### Search over strain along [1-100] under uniaxial stress for a target density in MgSiO3 (R-3)

This search looks for the strain along [1-100] under uniaxial stress that brings the density of MgSiO3 (R-3) to 3.87 g/cm³ within 0.01 g/cm³. All runs use r2SCAN in VASP 6.6.1. Runs are possible at -4.5, -3, -1.5 and 0 % only, so the answer has to be one of these settings.

The search begins at 0 %, with a result of 3.81 g/cm³.
So far the result is too low, and because stretching a crystal usually lowers its density, the search moves to -3 %. There the calculation gives 3.87 g/cm³.
With this value inside the tolerance, the search stops after two runs.